We look for the thickness of a film with (111) faces that brings the mean nearest-neighbour distance of Co (fcc) to 2.413 Å within 0.001 Å, calculating with PBEsol in VASP 6.6.1. The possible settings for a run are limited to 4, 10, 16 and 22 Å, so the answer has to be found among these values.

Run 1 is made at 4 Å. It gives 2.359 Å.

At the outer end of the range, the first run fell short of the target. This leaves one direction open, and the protocol continues with 10 Å. The value obtained there is 2.413 Å.

The result lies close enough to the target of 2.413 Å, and the search stops after two runs.